### Selecting from crystals that contain iron by net spin moment per atom

Calculations with LDA in VASP 6.6.1, one candidate at a time, are to find which of 8 crystals that contain iron has a net spin moment per atom of 1.5 μB within 0.1 μB. The calculations start from structures relaxed earlier with PBE. The following table gives, for each candidate, the density of states near the Fermi level obtained in earlier calculations.

```
candidate  structure  DOS within 0.2 eV of the Fermi level (states/eV per atom)
FeCoNiPd        P4mm                                                        1.1
FeO        NiAs type                                                        0.9
V2MnFe        P4/mmm                                                        1.0
MnFeNi6       P4/mmm                                                        0.9
FeNi2SbO6         R3                                                        0.5
FePtB           Fmmm                                                        0.8
Fe8CN          Fm-3m                                                        1.2
FeMo          P4/mmm                                                        0.9
```

The choice is guided by earlier results for crystals that contain iron, in which the net spin moment per atom is mostly larger where the density of states near the Fermi level is higher. For FeO, the first candidate, the net spin moment per atom comes out as 0.0 μB. This result is too low, so a crystal with a higher density of states near the Fermi level is taken next: Fe8CN, with a density of states near the Fermi level of 1.2 states/eV per atom. It gives 1.5 μB. With this value inside the tolerance, the search is complete after two runs.